**Adjusting pressure to reach a given minimum direct gap in Tl6SiGeF14 (Cmmm)**

For Tl6SiGeF14 (Cmmm), the pressure giving a minimum direct gap of 3.43 eV, within 0.01 eV, is located through PBE calculations in Quantum ESPRESSO. Crystal structures were relaxed beforehand with r2SCAN. Runs are possible only at 0, 1.5, 3, 4.5 and 6 GPa.

Run 1 is at 0 GPa: 3.55 eV. The first run already used a setting at the end of the range, and its value came out too high. That leaves only the settings on one side of it, so the next run uses 3 GPa. It gives 3.47 eV. A linear estimate from the last two runs puts the target at about 4.5 GPa. The run at 4.5 GPa, the closest setting, gives 3.43 eV. The target is met within the tolerance, which ends the search.